This section records a search for the biaxial strain in the (010) plane that brings the density of SnSiO4 (P2_1) to 4.079 g/cm³, with a tolerance of 0.006 g/cm³. All runs use PET-MAD-S 1.6 in UPET. Calculations are available only at the following settings: -1.5, -1, -0.5 and 0 %.

The search begins at 0 %, which gives 4.003 g/cm³.
As the result to date is too low, and because stretching a crystal usually lowers its density, the search moves to -1 %. This gives 4.076 g/cm³.
This is within the tolerance, and the search ends after two runs.